The band gap of crystals of space group C2 and the search for a given value

Using PBE0 in VASP, I calculated the band gap for one candidate at a time, to find which of 12 crystals of space group C2 reaches 6.76 eV within 0.20 eV. Before these calculations, the structures were relaxed with r2SCAN. Each candidate's mean atomic mass, known in advance, is given below:

| candidate | mean atomic mass (u) |
|---|---|
| Mg3Zn3In4N8 | 46.69 |
| Ti2GeO6 | 29.37 |
| GaIn3Cd2S8 | 63.96 |
| ScInSi2O7 | 29.81 |
| YSc4Al4GaN10 | 29.32 |
| Mg2Ag4GeSnSe8 | 81.45 |
| TiGe2O6 | 32.12 |
| Mg3Zn3Al4N8 | 27.17 |
| Sc2AlInSi4O14 | 25.82 |
| Mg3Zn3Ga4N8 | 36.67 |
| Cd2SiGeAs2P2 | 67.17 |
| Cd4Hg2Te4SeS | 122.69 |

For crystals of space group C2, earlier results indicate that the band gap is mostly smaller where the mean atomic mass is higher. The choice of candidates followed this.

The first calculation, for Cd2SiGeAs2P2, gave 2.19 eV. As the value was too low, I moved to Sc2AlInSi4O14, whose mean atomic mass of 25.82 u is lower. It gave 6.61 eV. This crystal is therefore the one sought, found after two runs.